This search covers 11 crystals that contain lithium. It seeks an elastic constant C11 of 75.34 GPa (tolerance 6.00 GPa) and calculates it with LDA in SIESTA 5.4.2 for one candidate at a time.

Known volume per atom of the candidates, from earlier calculations, is listed below.

```
candidate,structure,volume per atom (Å³)
Na2Li2TeSe,R3m,23.781
Li2O,antifluorite,7.719
Li2Se,antifluorite,16.989
LiGa2Pt,Heusler,13.843
LiNbO3,R3c,10.239
LiAlPtSn,F-43m,15.811
LiGa2Rh,Heusler,13.165
LiInS2,P3m1,21.763
Li2CuSb,F-43m,14.875
LiYO2,P6_3/mmc,14.544
Li2S,antifluorite,14.773
```

Earlier results for crystals that contain lithium show that those with a larger volume per atom mostly have a lower elastic constant C11. This guides the choice here. For LiYO2, the first candidate, the result is 193.11 GPa. Too high, so next is LiInS2, with its larger volume per atom (21.763 Å³). It comes out at 74.19 GPa. This is the crystal the search was for, and no further candidate is checked.